The target is a band gap of 2.413 eV, within 0.200 eV. The candidates are 11 crystals that contain zinc. Each run uses GLLB-SC in GPAW on one candidate. These calculations start from structures relaxed with PBE+D3(BJ).

For every candidate, the mean atomic mass is already known. It is given in the table below.

| candidate | mean atomic mass (u) |
|---|---|
| ZnGeBr6 (R3) | 77 |
| CaZn2CdBr8 (P-1) | 77 |
| ZrZnI6 (R3) | 115 |
| ZnCdBr4 (C2/m) | 83 |
| ZnPbSeS (P3m1) | 96 |
| CaZnBr4 (C2/m) | 71 |
| Zn2BrCl3 (P3m1) | 53 |
| Zn2PI (R3m) | 72 |
| ZnPTe3 (C2/m) | 96 |
| MgZnBr4 (P2/m) | 68 |
| MgZnI4 (P2/m) | 100 |

For crystals that contain zinc, earlier results link mean atomic mass and band gap. A higher value of one mostly comes with a lower value of the other. The choice of candidates follows this.

A first calculation for MgZnI4 yields a band gap of 3.034 eV. The value is above the target. The next candidate should have a higher mean atomic mass. ZrZnI6 has 115 u, and it gives 2.442 eV. The target of 2.413 eV is reached within the tolerance. This crystal is the answer, found after two runs.